## Search over pressure for a wanted change in volume per atom of CuSiO3 (Pmn2_1)

For CuSiO3 (Pmn2_1), the pressure was sought at which the change in volume per atom equals −5.11 %, within 0.20 %. The answer was obtained from PBE+D3(BJ) calculations in the unnamed plane-wave code. Runs can only be carried out at the following settings: 0.5, 1, 1.5 and 2 GPa.

First, a run at 0.5 GPa was made, giving −1.67 %. Since the first run already used an extreme setting and its value came out too high, the search could only continue in one direction. The next run was made at 1 GPa, which gave −3.10 %. By a linear estimate through the last two runs, about 1.70 GPa would be needed. At 1.5 GPa, the nearest setting available, −4.37 % was obtained. A linear estimate from the last two runs puts the target at about 1.79 GPa, so the nearest setting available, 2 GPa, was used next. It gave −5.52 %. No setting was found that meets the tolerance. The target of −5.11 % lies between the results for the neighbouring settings 1.5 GPa and 2 GPa, but neither is close enough. The closest is 2 GPa, with −5.52 %. A straight line between the two results reaches the target at about 1.82 GPa.